We want the share of Ir replaced by Ag at which ScIr (CsCl type) has a volume per atom of 18.15 Å³, to within 0.20 Å³. To find it we run PET-OMAD-S in UPET at several settings. Runs are possible only at 0, 33.3, 66.7 and 100 %.

A first calculation at 0 % yields 16.21 Å³.

The first run sat at one end of the available range and came out too low, so only settings on one side remain. The next run uses 66.7 % and gives 18.01 Å³.

The result lies within the tolerance, and we stop the search at this point.